The question here is what volume per atom brings the pressure of MgO (rock salt) to -2.0 GPa, to within 0.3 GPa. Calculations with PBE0 in VASP 6.6.1 answer it. For this check, the available settings are 9.221, 9.29, 9.356 and 9.621 Å³, so the answer has to come from one of those.

The first calculation, at 9.221 Å³, gives 0.6 GPa. The value so far is too high. Since a smaller volume means a higher pressure, the next run goes to 9.356 Å³, which gives -1.8 GPa. Good enough. The search ends here, after two runs in total.